At what biaxial strain in the (001) plane does the in-plane stress of AlGa5As6 (Cm) reach 0.7 GPa, within 0.2 GPa? We answer this with GFN1-xTB calculations in tblite. Runs are limited to -1.5, -0.75, +0.75 and +1.5 %, and no intermediate settings are available.

Starting at +1.5 %, we obtain 1.6 GPa. So far the value is too high. It is known that more stretching needs more tensile stress. The search therefore moves to −0.75 %, which gives −0.8 GPa. From the last two runs, a linear estimate puts the target at roughly +0.66 %. The run at +0.75 %, the nearest available setting, gives 0.8 GPa. The target value is thus reached within the tolerance, and the search ends at this point.